Search over thickness of a film with (110) faces for a target minimum direct gap of InSb (zinc blende)

Target: a minimum direct gap of 0.792 eV (within 0.010 eV) for InSb (zinc blende). The thickness of a film with (110) faces is varied and each setting is calculated with vdW-DF-C09 in SIESTA. The answer is limited to the computed settings, which are 6.9, 9.2, 11.5 and 13.8 Å.

First run: 13.8 Å, giving 0.488 eV. A value below the target at the end of the range leaves only one direction open. The run with 9.2 Å comes next and gives 0.795 eV. The result meets the target of 0.792 eV within the tolerance. The search is complete.